Using PBEsol in VASP 6.6.1, I search for the biaxial strain in the (001) plane that gives Hf2N2O (C2/m) a strain normal to the plane of 1.2 %, with a tolerance of 0.2 %. The workflow only runs at a fixed set of settings, so I can choose among -2, -1, +1 and +2 % and no other values.

I start at +1 %, which gives −0.7 %. The value so far is too low. Since a crystal that is stretched in a plane usually gets thinner across it, I moved to −1 %, which gave 0.7 %.

A straight line through the last two runs reaches the target at about −1.7 %. The nearest available setting is −2 %, which gives 1.5 %. No setting meets the target. Settings −2 % and −1 % are neighbours, and 1.2 % falls between their results, yet both miss by more than the tolerance. I report −2 % as the closest, at 1.5 %, and note that linear interpolation puts the target near −1.6 %.

The table below lists every run described above, in the order I made them.

\begin{tabular}{lr}
\hline
strain (\%) & normal strain (\%) \\
\hline
1 & -0.7 \\
-1 & 0.7 \\
-2 & 1.5 \\
\hline
\end{tabular}